### Finding a crystal with a given band gap among crystals that contain aluminium

Among 11 crystals that contain aluminium, which one has a band gap close to 1.85 eV? We accept anything within 0.20 eV. Each run is a GLLB-SC calculation in GPAW. The structures were relaxed beforehand. That was done with PBE. One thing is known in advance: the mean atomic mass. This table gives it for each candidate.

```
candidate   structure  mean atomic mass (u)
AlGa2As3        I-4m2                  65.2
Al3GaSb4        P-43m                  79.7
InAlN2         Pmc2_1                  42.5
Al2S3            C2/m                  30.0
SrZrAl2O6        Imm2                  32.9
Al6Sb2AsP3         C2                  47.8
Ga3AlN4            Pc                  36.5
Al7GaN8            Pm                  23.2
Al2AsP             Cm                  40.0
Al7InN8            Pm                  26.0
ScAl2GaO6          R3                  26.5
```

Earlier results give us a hint for crystals that contain aluminium. Those with a higher mean atomic mass mostly have a smaller band gap. We let this guide the choice.

We start with ScAl2GaO6. The result is 7.31 eV. Above target. We go to AlGa2As3, with its higher mean atomic mass of 65.2 u, and get 1.27 eV. Too low. We move to Al6Sb2AsP3, whose mean atomic mass is lower at 47.8 u. That gives 1.61 eV. Fit a line through the two latest results. It suggests a mean atomic mass of roughly 35.5 u. Among the rest, Ga3AlN4 is closest with 36.5 u. That gives 3.67 eV. Use the last two results for a linear estimate. It gives a mean atomic mass near 46.5 u. The best match left is InAlN2, at 42.5 u, which gives 2.41 eV. Start with the rule that guided the search. Combined with our results, it says the mean atomic mass should lie between 42.5 u and 47.8 u. Then compare that with the candidates still untried. There is no overlap. The nearest we came was 1.61 eV, for Al6Sb2AsP3. So we stop here without finding the crystal we wanted.